Adjusting thickness of a film with (11-20) faces to obtain a given electron affinity for GaCuO2 (R-3m)

I want to find the thickness of a film with (11-20) faces at which GaCuO2 (R-3m) has an electron affinity of 3.788 eV, within 0.006 eV. For this, I run r2SCAN calculations in VASP 6.6.1. The set of settings I can compute is fixed to 4.5, 5.9, 7.4 and 8.9 Å, and no other setting can be checked.

I begin with a run at 5.9 Å and obtain 3.844 eV. The value is above the target, and one run does not show the direction. A second run at 7.4 Å gives 3.792 eV. With this the target is met, and I close the search after two runs.